At which strain along [010] under uniaxial stress does the volume per atom of Si5Ge (Pmma) reach 20.277 Å³, within 0.010 Å³? This section answers the question with Tersoff calculations in LAMMPS 22 Jul 2025. The runs can only be made at the following settings: -2.4, -1.6, -0.8 and 0 %.

The first run, at 0 %, gives 20.436 Å³. At this point the value is too high. It is known that stretching a crystal usually gives it more volume, so the search moves to -0.8 %. The result there is 20.355 Å³.

If we draw a straight line through the last two results, it meets the target at roughly -1.57 %. We use the closest setting, -1.6 %, and obtain 20.276 Å³. Since this is close enough to 20.277 Å³, the search is complete.